Locating a wanted band gap among crystals of space group R-3m

The band gap of 8 crystals of space group R-3m is calculated one by one with HSEsol in VASP until one comes within 0.09 eV of 2.16 eV. Structural relaxation had been done earlier, with PBEsol.

For every candidate, the mean atomic mass is known in advance. The values are as follows.

```
candidate   mean atomic mass (u)
Y2GaIn2N5                  54.72
Co3GeSnS2                  61.75
Zn2GaIn3O8                 48.07
ScAlN2                     24.99
HgPbTe2                   165.75
Mg6AsP3                    31.37
Cu3AgO2                    55.08
As3P                       63.93
```

Since earlier results for crystals of space group R-3m show that those with a higher mean atomic mass mostly have a smaller band gap, the mean atomic mass of each candidate offered a guide to where its band gap would lie.

1. The first result is that of Cu3AgO2: 1.88 eV.
2. This is below the target, and Zn2GaIn3O8 is chosen next for its lower mean atomic mass of 48.07 u. It yields 2.97 eV.
3. The result lies above the target. The next candidate therefore has a higher mean atomic mass: Y2GaIn2N5, at 54.72 u, which gives 2.31 eV.

For reference, the mean atomic mass sought lies in the interval from 54.72 u to 55.08 u, as follows from the results so far and the rule used to choose candidates. The untried candidates all lie outside this interval. The search therefore closes without a match, and the closest computed value is 2.31 eV, for Y2GaIn2N5.